### Tuning the minimum direct gap of Ga5As4P (Imm2) by changing the biaxial strain in the (001) plane

Suppose we need the minimum direct gap of Ga5As4P (Imm2) to be 0.47 eV, to within 0.02 eV. At which biaxial strain in the (001) plane does that happen? Calculations with LDA in GPAW can tell us. For this question, the allowed settings are -1.5, 0, +1.5 and +3 %. A run at any other setting is not possible.

Starting at 0 %, the result is 0.68 eV.

That is too high. With only one run, we do not yet know which way to go, so a second run is made at +1.5 %. It gives 0.47 eV. This result is close enough to the target of 0.47 eV, and the search stops here after two runs.